**Matching a target net spin moment per atom among crystals of space group Cmmm that contain nickel**

The question was which of 8 crystals of space group Cmmm that contain nickel had a net spin moment per atom of 2.127 μB, within 0.070 μB. The net spin moment per atom was calculated for one candidate at a time with PBE in the unnamed code.

Values of volume per atom from earlier calculations were available for all candidates and are given below.

```
candidate  volume per atom (Å³)
CoNiF4                     11.7
Fe4Ni3Pt                   12.0
Fe5Co3Ni2                  11.5
Fe3Co2Ni                   11.6
Co3Ni2Pd5                  13.3
Ba2YNi4O8                  13.3
Co3Ni2Ru5                  12.3
FeNiF4                     12.0
```

Among crystals of space group Cmmm that contain nickel, a larger volume per atom had mostly gone with a smaller net spin moment per atom in earlier results. The choice was guided by this. First, Co3Ni2Pd5 was taken, giving a net spin moment per atom of 0.902 μB. Too low. The search moved to a smaller volume per atom and chose Co3Ni2Ru5, at 12.3 Å³, which gave 0.373 μB. Against expectation, Co3Ni2Ru5 moved the result away from the target, showing that the volume per atom did not settle the matter. To raise the value, Fe3Co2Ni was calculated next, its volume per atom being 11.6 Å³ and thus smaller. The result was 2.098 μB. As this crystal met the target of 2.127 μB, it was taken as the result of the search.